Using MS2 in GPAW, we calculate the band gap of 13 crystals of three elements one at a time until one comes to 0.855 eV, within 0.100 eV. We took the crystal structures as relaxed beforehand with PBE.

The mean atomic mass of each candidate is already known and is listed below.

\begin{tabular}{lrr}
\hline
candidate & structure & mean atomic mass (u) \\
\hline
Sc2GaN3 & P-3m1 & 33.61 \\
ScAlN2 & R3m & 24.99 \\
Si3Ge3N8 & P-6 & 29.59 \\
Mn3Zn4Cu & Im-3m & 61.23 \\
BaCd2Sb2 & P-3m1 & 121.13 \\
Si3SnO8 & Immm & 27.58 \\
MnNiP & P-62m & 48.20 \\
Ga4Ni3Pt & R3 & 81.26 \\
LaPd2Si2 & I4/mmm & 81.58 \\
MnAuP & P-62m & 94.29 \\
AlGaO3 & P6\_3/mmc & 28.94 \\
In2PN & P3m1 & 68.66 \\
Cd2SeS & P-4m2 & 83.96 \\
\hline
\end{tabular}

For crystals of three elements, earlier results suggest that the band gap is mostly smaller where the mean atomic mass is higher. We let this guide the search.

Our first choice is In2PN. Its band gap is 0.000 eV.

To bring the result up, we choose MnNiP, whose mean atomic mass is lower at 48.20 u. The calculation gives 0.000 eV.

Since this falls short, the next candidate should have a lower mean atomic mass. We take Si3Ge3N8, with 29.59 u, and get 3.352 eV.

The straight line through the last two results meets the target at a mean atomic mass of about 43.45 u, so Sc2GaN3, with 33.61 u, comes next. It gives 1.140 eV.

No untried candidate has a mean atomic mass between 33.61 u and 48.20 u, which is where the results so far and the search rule place the wanted crystal. The search therefore closes here, after four runs, with Sc2GaN3's 1.140 eV as the closest result.